A mean nearest-neighbour distance of 2.1456 Å, within 0.0010 Å, was sought for Ba3MgNb2O9 (P-3m1) by varying the strain along [0001] under uniaxial stress. All runs were performed with PBEsol in GPAW. Only the values -3.6, -2.4, -1.2 and 0 % can be sampled in the calculations.

A first run was made at 0 % and gave 2.1548 Å. The result up to this point was too high. This, together with the fact that stretching a crystal usually moves its atoms apart, led to −2.4 % being calculated next, and 2.1422 Å was obtained.

A straight line through the last two runs reaches the target at about −1.8 %. The nearest available setting, −1.2 %, gave 2.1484 Å. No setting was found to meet the target. Results for −2.4 % and −1.2 %, which are adjacent among the available settings, enclose 2.1456 Å, yet both lie outside the tolerance. Linear interpolation places the target near −1.7 %. The closest result, 2.1484 Å, was obtained for −1.2 %.